Using PBEsol in GPAW, we look for the pressure that brings the minimum optical phonon frequency of TiAlIrRu (P4mm) to 151.0 cm⁻¹, with a tolerance of 0.5 cm⁻¹. The available settings are limited to 0, 3, 6 and 9 GPa.

At 0 GPa, the first calculation yields 144.4 cm⁻¹.

The first run already used a setting at one end of the range, and its result came out too low. That leaves only the settings on one side, so the next run uses 6 GPa, which gives 150.7 cm⁻¹. That is within the tolerance, so the search ends here.